The question is which of 10 crystals that contain mercury has a band gap of 0.902 eV, within 0.040 eV. I calculated the band gap one candidate at a time with PBE in GPAW 26.7.0. The crystal structures come from a prior PBEsol relaxation. For each candidate I already had the mean atomic mass, shown in this table.

| candidate | structure | mean atomic mass (u) |
|---|---|---|
| Cd3HgTe2SeS | Cm | 113 |
| Hg3Pt3Sn2 | Pm | 178 |
| Mg5HgTeSe4S | Cm | 66 |
| SrHg | CsCl type | 144 |
| Hg2SnTeS2 | Imm2 | 119 |
| MgHgSe2 | P3m1 | 96 |
| Zn4Hg4Se3S5 | Cm | 91 |
| Cd2HgTe2Se | P3m1 | 127 |
| CdHgTeSe | R3m | 130 |
| Cd4HgTe5 | Imm2 | 129 |

In earlier results for crystals that contain mercury, the ones with a higher mean atomic mass mostly had a smaller band gap, which is what I used here.

I began with Hg3Pt3Sn2. Its band gap comes out at 0.000 eV. To bring the value up, Hg2SnTeS2 is chosen for its lower mean atomic mass (119 u). Result: 0.000 eV. That is too low. The next candidate has a lower mean atomic mass. It is Mg5HgTeSe4S, at 66 u, and it gives 1.464 eV. A linear estimate from the last two results gives a mean atomic mass of roughly 86 u, so I went with Zn4Hg4Se3S5 (91 u), the closest left, and got 0.393 eV. So the search ends without a result this time. Given what I've computed and the rule I followed, a mean atomic mass between 66 u and 91 u is what I'd need, but there's no untried candidate left in that range. The value that came closest was that of Zn4Hg4Se3S5, 0.393 eV, and that was after four runs.